The search covers 9 crystals of space group R3m. The goal is a mean nearest-neighbour distance of 2.2879 Å within 0.0400 Å, calculated for each candidate in turn with LDA in CP2K. The table below lists the mean atomic mass of every candidate, which is already known.

| candidate | mean atomic mass (u) |
|---|---|
| Ga4InSbP4 | 64 |
| MnZnS2 | 46 |
| Ti3GeO8 | 29 |
| HgZnTe2 | 130 |
| BN | 12 |
| Ga3In2SbAs4 | 86 |
| Zn2Cd2TeSe2S | 84 |
| AlGa2In2Sb5 | 100 |
| ScBiTe3 | 127 |

Among crystals of space group R3m, those with a higher mean atomic mass mostly have a larger mean nearest-neighbour distance in earlier results, and this guides our choice.

1. First you compute Ti3GeO8 and get 1.7553 Å.
2. To raise the value, you take Zn2Cd2TeSe2S, with a higher mean atomic mass (84 u), and obtain 2.4698 Å.
3. A linear estimate from the last two results points to a mean atomic mass near 70 u. The closest remaining candidate is Ga4InSbP4 (64 u), which yields 2.3833 Å.
4. A straight line through the last two results puts the target at a mean atomic mass of about 42 u. Of the candidates left, MnZnS2 comes nearest with 46 u, and it gives 2.3140 Å.

The value is close enough to 2.2879 Å, so this crystal is the answer.